The task is to find the biaxial strain in the (001) plane at which CdHgBr4 (P-4m2) has a volume per atom of 33.507 Å³. A deviation of 0.020 Å³ is allowed. Each run uses PBE+D3 in CP2K 2026.2. Only a fixed set of settings is available. These are -0.75, 0, +0.75 and +1.5 %.

A first run at 0 % gives 33.653 Å³.
The result so far is too high. We know that stretching a crystal usually gives it more volume. So the next run uses -0.75 %. It gives 33.517 Å³.
The run at -0.75 % gives 33.517 Å³. That is close enough to 33.507 Å³. We needed two runs in total.